The goal was to identify which of 12 crystals that contain strontium has a band gap of 3.944 eV to within 0.100 eV. For this purpose, the band gap was calculated with AM05 in ABINIT, one candidate after another. All calculations were performed on structures that had previously been relaxed with PBEsol.

The table below gives the known mean atomic mass for every candidate.

```
candidate                  mean atomic mass (u)
SrTiO3 (I4/mcm)                              37
SrHfO3 (Imma)                                63
SrZrO3 (I4/mcm)                              45
BaSrNbBiO6 (I-4)                             62
SrSnO3 (I4/mcm)                              51
Sr2ZrTiO6 (Fm-3m)                            41
BaSrTi2O6 (P4/mmm)                           42
SrTiO3 (cubic perovskite)                    37
SrTi2SnO6 (P4/mmm)                           40
SrTiN2 (P4/nmm)                              41
BaSrZrSnO6 (Pmmm)                            53
SrMg2N2 (P-3m1)                              33
```

Earlier results for crystals that contain strontium show that those with a higher mean atomic mass mostly also have a larger band gap, and this trend guided the choice among the candidates. We began with SrSnO3, for which the calculation yields 1.906 eV. As the value lies below the target, the search continued with SrHfO3, which has a higher mean atomic mass of 63 u and gives 4.009 eV. With agreement within the tolerance, this crystal is the one sought, found after two runs.